### Worked exercise: finding the biaxial strain in the (11-20) plane that gives Ti2Ta3V2C7 (R-3m) a chosen volume per atom

The volume per atom of Ti2Ta3V2C7 (R-3m) depends on the biaxial strain in the (11-20) plane. We look for the biaxial strain in the (11-20) plane at which it equals 10.175 Å³, within 0.020 Å³. All runs use PET-MAD-S 1.6 in UPET. Runs are possible only at the settings -1.5, -0.75, 0, +0.75 and +1.5 %.

We begin at 0 %. The result is 10.233 Å³. The value so far is too high. We know that stretching a crystal usually gives it more volume. This tells us which side to search. The next setting is -0.75 %, and it gives 10.128 Å³. The results for -0.75 % and 0 % lie on either side of 10.175 Å³. These two settings are neighbours. Neither is within the tolerance. We therefore keep -0.75 %, whose result is 10.128 Å³. The target would be reached at about -0.41 % on a straight line between them.